Which of these 9 crystals of the CsCl type has a lattice parameter a of 3.743 Å, within 0.020 Å? We calculate the lattice parameter a one candidate at a time, using PBEsol+U in VASP.

For every candidate, the mean atomic mass is known in advance. It is given below.

```
candidate,mean atomic mass (u)
ScAg,76.4
LaAg,123.4
GdAg,132.6
TiAl,37.4
GdCd,134.8
MgCd,68.4
LiGd,82.1
MnAl,41.0
LiAg,57.4
```

In earlier results for crystals of the CsCl type, mean atomic mass and lattice parameter a mostly rise together. A higher mean atomic mass points to a larger lattice parameter a. The next candidate is picked on that basis.

1. We start with TiAl. Result: 3.156 Å.
2. Too low. Next is a crystal with a higher mean atomic mass: LaAg, at 123.4 u. It gives 3.751 Å.

The target was 3.743 Å. This crystal meets it, so the search stops.